Which biaxial strain in the (0001) plane brings the density of AlTlSeS (R3m) to 6.465 g/cm³, within 0.010 g/cm³, was established by successive PBEsol calculations with VASP. Calculations are available only at 0, +0.75, +1.5 and +2.25 %, so the search is confined to these settings.

A first run at 0 % produces 6.531 g/cm³. It is known that stretching a crystal usually lowers its density. As the result so far was too high, the search continued with +1.5 %, yielding 6.400 g/cm³. From the last two runs, a linear estimate puts the target at roughly +0.76 %. The closest setting that can be used is +0.75 %, where the value is 6.462 g/cm³. That result falls within the tolerance, which brought the search to an end.

A summary of every run described above, listed in chronological order, is provided in the table below.

```
strain (%)  density (g/cm³)
0                     6.531
1.5                   6.400
0.75                  6.462
```